The question is which of 8 crystals that contain carbon has a volume per atom of 10.18 Å³, within 0.40 Å³. It is answered by calculating the volume per atom of the candidates one by one, with PBE in the unnamed plane-wave code. Before the search is started, the mean atomic mass is known for every candidate, as shown below.

```
candidate,mean atomic mass (u)
Zn2C (antifluorite),48
Si4C (Im-3m),25
ScAlC2N2 (C2/m),21
Be4C (I422),10
SiC (P4_12_12),20
TiAl2C2 (P6/mmm),25
HfIrC2 (P6/mmm),99
BC (zinc blende),11
```

Among crystals that contain carbon, a higher mean atomic mass has mostly been found together with a larger volume per atom in earlier results. The search is guided by this rule. The calculation is first made for Zn2C, giving 11.78 Å³. The result lies above the target. For this reason Si4C is taken next, as its mean atomic mass is lower (25 u). A value of 13.71 Å³ is obtained. With Si4C, the search has moved away from the target, contrary to the rule of thumb. Mean atomic mass is thus only a rough guide, and further candidates are tried. A lower mean atomic mass should bring the value down, so BC is chosen, with 11 u. Its result is 6.79 Å³. A linear estimate from the last two results gives a mean atomic mass of about 18 u for the target. Among those left, SiC is nearest with 20 u. It gives 10.44 Å³. The crystal that was sought has thus been found.